## Selecting from crystals that contain germanium by volume per atom

One candidate at a time, the volume per atom is calculated with SG4 in VASP until one of 12 crystals that contain germanium gives 26.918 Å³ within 0.600 Å³.

Listed below, the mean atomic mass of every candidate, known beforehand.

\begin{tabular}{lr}
\hline
candidate & mean atomic mass (u) \\
\hline
TaRuGe (P-6m2) & 118.2 \\
BaGeO3 (cubic perovskite) & 51.6 \\
GeB (Iba2) & 41.7 \\
V2GeC (R3m) & 46.6 \\
Cd2GeO4 (I-42d) & 51.6 \\
ZnCu2GeTe4 (I-4) & 96.9 \\
BaGaGeF (P4/nmm) & 74.7 \\
TaV2MoGe2 (P4mm) & 87.3 \\
NbRuGe (P-6m2) & 88.9 \\
ZrTaV2Ge2 (P4mm) & 86.6 \\
BaScGeF (P4/nmm) & 68.5 \\
In4GeBi2Te (I-42m) & 134.7 \\
\hline
\end{tabular}

The choice of candidate relies on earlier results for crystals that contain germanium, in which a higher mean atomic mass mostly came with a larger volume per atom. Run 1: BaGeO3. Result 11.912 Å³. A higher mean atomic mass should raise the result. Candidate ZnCu2GeTe4 (96.9 u) gives 26.499 Å³. This crystal meets the target within tolerance, found after two runs. End of search.